The task is to set the pressure so that the lattice parameter b of GeSnTe2S2 (Pm) is 3.8305 Å, give or take 0.0040 Å. We use PBE+D3(BJ) calculations in VASP. Only the following settings are possible for the runs: 0, 1.5, 4.5 and 6 GPa.

The first run is at 6 GPa. It gives 3.7501 Å. The value so far is too low. We know that pressure usually shortens the lattice parameters. So the next run used 4.5 GPa. It gave 3.7536 Å. The result moved toward the target but fell short. We take a further step, to 0 GPa, and get 3.8315 Å. This result is within the tolerance. The search took three runs in total.

The next table shows every run in the order it was done.

| pressure (GPa) | b (Å) |
|---|---|
| 6 | 3.7501 |
| 4.5 | 3.7536 |
| 0 | 3.8315 |